**Finding the strain along [100] under uniaxial stress that gives BaSrTi2O6 (Pmm2) a chosen minimum direct gap**

Let me now determine at which strain along [100] under uniaxial stress the minimum direct gap of BaSrTi2O6 (Pmm2) equals 2.089 eV to within 0.006 eV. I calculate it with vdW-DF-cx, running SIESTA. For this question I work with the settings 0, +0.75, +1.5 and +2.25 % only, because those are the ones at which a run can be done.

Starting at 0 %, I find 2.130 eV. My first run used a setting at one end of the range, and the value came out too high. That leaves settings on one side only, so I try +1.5 % next, which gives 2.054 eV. A linear estimate based on the last two runs points to about +0.81 %. At +0.75 %, the nearest available setting, the result is 2.092 eV. This is close enough to the target of 2.089 eV, and the search ends after three runs.